So, for PtSeS (P3m1), we're looking for the strain along [1-100] under uniaxial stress where the volume per atom comes out at 18.39 Å³, within 0.01 Å³. Each run is a PBE+D3(BJ) calculation in VASP. Before guessing, remember that the setting can only be -2, -1, 0, +1 and +2 %, because those are the runs we are able to do.

Starting with −1 %, the result is 18.36 Å³.

We are too low at this point. The physics helps here: stretching a crystal usually gives it more volume. So we move to 0 %, and that gives 18.39 Å³. So we are within the tolerance of the target and can stop here.